### Setting the mean nearest-neighbour distance of SiGe2C (P-4m2) by adjusting the biaxial strain in the (100) plane

I search for the biaxial strain in the (100) plane at which the mean nearest-neighbour distance of SiGe2C (P-4m2) comes to 2.155 Å, accepting a deviation of 0.002 Å. Each run is a PET-MAD-S 1.6 calculation in UPET 0.3.1. Only the following settings can be computed: -2, -1, 0, +1 and +2 %.

The first run, at 0 %, gives 2.143 Å.

With the value too low, I use the fact that stretching a crystal usually moves its atoms apart and pick +2 % next. This gives 2.156 Å.

With this I have met the target of 2.155 Å after two runs.

For exactly 2.155 Å, interpolation between my runs gives about +1.85 %.